For Co3RuSi8 (R-3m), the biaxial strain in the (0001) plane was sought at which the density equalled 5.12 g/cm³ to within 0.01 g/cm³. All runs used SevenNet-0 in SevenNet 0.13.0. The calculations could be set up at -1.2, 0, +1.2 and +2.4 % and at no other settings.

The starting point was 0 %. The result was 5.18 g/cm³.

It was known that stretching a crystal usually lowers its density. As the current value was too high, the search moved to +2.4 %, which gave 5.12 g/cm³.

This satisfied the target value, 5.12 g/cm³, within the tolerance. The search was stopped after two runs.